Goal: among 12 films that contain aluminium, find one whose electron affinity is 4.978 eV, allowing 0.060 eV either way. We run HSE06 in VASP 6.6.1 for one candidate at a time. All geometries were relaxed with PBEsol beforehand. Earlier calculations give the band gap for each candidate:

| candidate | crystal structure | film | band gap (eV) |
|---|---|---|---|
| Al3SbAs2(100) | Imm2 | 10.3 Å | 1.27 |
| AlGa2SbAs2(100) | Imm2 | 8.3 Å | 1.40 |
| Al5As4P(100) | I-4m2 | 8.0 Å | 1.83 |
| Al2In2PN3(010) | Cm | 7.0 Å | 2.07 |
| AlGaInAs3(11-20) | P3m1 | 4.1 Å | 2.35 |
| Al6As5P(010) | Cm | 6.0 Å | 0.95 |
| AlIn2SbAs2(010) | Imm2 | 8.6 Å | 1.32 |
| Sc2AlGaN4(110) | P4/mmm | 10.8 Å | 1.53 |
| Al5SbAs4(100) | I-4m2 | 4.1 Å | 2.06 |
| AlP(11-20) | wurtzite | 3.9 Å | 3.00 |
| Al3GaSb4(11-20) | R3m | 10.9 Å | 1.04 |
| AlBN2(010) | Pmc2_1 | 10.0 Å | 3.13 |

Earlier results for films that contain aluminium show that those with a larger band gap mostly have a smaller electron affinity. We use that to pick the next candidate.

The first candidate is Al3SbAs2(100), and its electron affinity comes out as 4.349 eV.

That is too low. The next candidate, Al6As5P(010), has a smaller band gap (0.95 eV) and gives 4.939 eV.

So this crystal matches within the tolerance, and the search stops here.